**Finding the crystal among crystals that contain fluorine with the wanted volume per atom**

Which of these 13 crystals that contain fluorine has a volume per atom of 13.66 Å³, within 0.30 Å³? We calculate the volume per atom one candidate at a time with PBE+U in VASP. Below is the mean atomic mass for every candidate, known before the search starts.

```
candidate    structure  mean atomic mass (u)
Li2MgCrF7         Ima2                 20.29
Ba3MnO4F          C2/c                 61.10
MnCu2F4         P4_122                 36.86
Cs2RbFeF5       P4/mbm                 55.79
V4Co2O9F3           C2                 29.03
KCaCoF6             P1                 28.01
MnSnF4            C2/c                 41.61
Ni3PdF8            R-3                 36.21
Li5MnF8           Cmmm                 17.26
BaNaNiF6         P-31c                 37.00
Rb4Ni3HgF12       R-3m                 47.33
VCu2OF4           Cmcm                 33.75
NaCrOF3           P2_1                 24.66
```

Among crystals that contain fluorine, a higher mean atomic mass has mostly gone with a larger volume per atom in earlier results, so that is our guide here.

1. We began with Li5MnF8, whose volume per atom comes out at 10.49 Å³.
2. Too low. Going to a higher mean atomic mass, we tried KCaCoF6 (28.01 u) and got 15.88 Å³.
3. A straight line through the last two results puts the target at a mean atomic mass of about 23.58 u. Of the candidates left, NaCrOF3 comes closest, with 24.66 u, and it gives 13.65 Å³.

This meets the target: NaCrOF3 comes out at 13.65 Å³, after three runs.